## Steering Ti4PdPt3Sn4 (P-43m) towards a target band gap through the share of Sn replaced by Si

Calculations with PBEsol, run in GPAW, are used to find the share of Sn replaced by Si that brings the band gap of Ti4PdPt3Sn4 (P-43m) to 0.815 eV, allowing 0.007 eV either way. Only certain settings are open to the calculations here, namely 0, 25, 50, 75 and 100 %.

The opening run is made at 75 % and returns 0.828 eV. That is too high, and a single run does not show which way to go, so a second is made at 50 %. It gives 0.810 eV. The result is within the tolerance, so the search finishes after two runs.